**Finding the share of As replaced by P that gives AlInBiAs (Pmm2) a chosen volume per atom**

For AlInBiAs (Pmm2), what share of As replaced by P gives a volume per atom of 29.90 Å³ within 0.09 Å³? Calculations with PET-OMat-S, done in UPET, will tell us. Keep in mind that the search is limited to the settings 0, 25, 50, 75 and 100 %, because runs can only be carried out at these.

The first run, at 100 %, gives 29.44 Å³. We started at the edge of the range of settings. That result was too low, which left only the settings on one side as candidates. Of these, 50 % came next, with a result of 30.36 Å³.

A straight line through the last two runs reaches the target at about 75 %. The nearest available setting is 75 %, which gives 29.90 Å³. The value is within the tolerance, which completes the search after three runs.